The question here is at which pressure the minimum direct gap of AlB3N4 (Imm2) reaches 3.306 eV, within 0.008 eV. Calculations with r2SCAN+D3(BJ) in the unnamed plane-wave code answer it. Keep in mind that we can only run the calculations at 0, 1, 2 and 4 GPa, so the answer has to be one of those settings.

A first run at 2 GPa gives 3.283 eV.

Since the result falls short and one run says nothing about the direction, the next step is simply a test at 1 GPa. That gives 3.321 eV.

Between 1 GPa and 2 GPa there is no setting left to try, and neither result is within the tolerance of the target. The target, 3.306 eV, lies between them. The nearest result is that of 1 GPa, 3.321 eV, and a linear interpolation puts the crossing at about 1.4 GPa.